# Selecting from crystals that contain silicon by their estimated Vickers hardnesses

Among 12 crystals that contain silicon, the task is to identify a crystal whose estimated Vickers hardness equals 14 GPa within 1 GPa. Each candidate in turn is calculated with r2SCAN in VASP. Earlier calculations give the bulk modulus for each candidate, as shown in the following table.

| candidate | bulk modulus (GPa) |
|---|---|
| Si3Ge (Cmcm) | 91 |
| Al2InSi3C3N3 (P31m) | 204 |
| SiC (I2_12_12_1) | 190 |
| SiC3 (Imm2) | 288 |
| Ge2SiN4 (spinel) | 275 |
| Si5Sn3 (P-43m) | 71 |
| Si2C (P3m1) | 148 |
| SiSn3 (P-4m2) | 52 |
| Si5Ge2Sn (Amm2) | 81 |
| Si5GeSn2 (Amm2) | 76 |
| Si3C (P3m1) | 120 |
| SiGe (Pm) | 86 |

Earlier results for crystals that contain silicon indicate that a higher bulk modulus mostly goes together with a higher estimated Vickers hardness. The choice of candidates was based on this.

Starting with SiC3, the calculated estimated Vickers hardness is 42 GPa. Since the result lies above the target, the next candidate should have a lower bulk modulus. This is SiGe, with 86 GPa, and its calculation gives 9 GPa. A linear estimate from the two most recent results places the target near a bulk modulus of 117 GPa. Among the crystals left, Si3C, with 120 GPa, is closest and yields 11 GPa. A straight line through the last two results puts the target at a bulk modulus of about 171 GPa. Of the remaining candidates, SiC comes nearest, with 190 GPa, and it gives 21 GPa. The last two results define a straight line that reaches the target at a bulk modulus of about 141 GPa. Of the candidates not yet calculated, Si2C (148 GPa) is closest, and its result is 14 GPa. This value meets the target within the tolerance, so this crystal is the one being looked for.